Target: minimum direct gap of 3.355 eV ± 0.090 eV among 12 crystals of space group Amm2. Candidates are calculated one by one with rSCAN in VASP. Before the calculations, each structure was relaxed using PBEsol.

Known mean atomic mass of each candidate:

```
candidate  mean atomic mass (u)
NbAlF8                    27.19
Ba2ZrTiO6                 50.97
ZrTiPb2S6                 74.59
HfTiPb2S6                 83.31
TiSnPb2S6                 77.33
NbTlF8                    44.93
Ba2TiSnO6                 53.72
CsSnIBr2                 107.67
Sr2HfTiO6                 49.76
Ca2ZrTiO6                 31.52
HfTiPb2O6                 73.68
CsPbI3                   144.16
```

For crystals of space group Amm2, earlier results link mean atomic mass and minimum direct gap: where the mean atomic mass is higher, the minimum direct gap is mostly smaller. This sets the order of the search. The first candidate is Ba2ZrTiO6. Its minimum direct gap comes out as 3.500 eV. To bring the value down, HfTiPb2O6 is chosen for its higher mean atomic mass (73.68 u). Result: 2.628 eV. Drawing a straight line through the last two results gives about 54.75 u for the mean atomic mass. Of those left, Ba2TiSnO6 (53.72 u) is nearest: 3.278 eV. Result for Ba2TiSnO6: 3.278 eV, which meets the target.